## Looking through crystals that contain aluminium for a set value of formation energy

Among 14 crystals that contain aluminium, we look for one with a formation energy of -3.2326 eV/atom, to within 0.1000 eV/atom. Each candidate is calculated in turn, with PBE in VASP.

The mean atomic mass is already known for every candidate, as listed below.

| candidate | structure | mean atomic mass (u) |
|---|---|---|
| Sc3AlGaN5 | R3m | 30 |
| AlIn4P5 | R3m | 64 |
| Y2TiAlO6 | P4/mmm | 35 |
| Al2NiPt3 | Pmma | 116 |
| Sc2AlGaN4 | Cm | 30 |
| Tm2Al12Ni | P4/nbm | 48 |
| NbAlSiC | R3m | 40 |
| TaNbAl2O8 | P2 | 38 |
| ScAlO3 | R-3 | 24 |
| LuAl2GaO6 | Cm | 39 |
| ErAlIn3Fe | P-1 | 99 |
| Al2CuRu3 | P-3m1 | 70 |
| Al8InPb3 | P-3m1 | 79 |
| Al3Sb2P | I-4m2 | 59 |

We can use a trend from earlier results. For crystals that contain aluminium, the formation energy is mostly higher where the mean atomic mass is higher.

1. Our first calculation, for Y2TiAlO6, gives -3.0647 eV/atom.
2. Above the target, so we choose Sc3AlGaN5, whose mean atomic mass of 30 u is lower, and obtain -1.3362 eV/atom.
3. For Sc3AlGaN5, the value went the wrong way despite the rule of thumb. Clearly the mean atomic mass does not decide everything, and the search continues. Since the result is above the target, we pick ScAlO3, with a lower mean atomic mass of 24 u. Result: -3.2221 eV/atom.

This crystal meets the target, and we stop after three runs.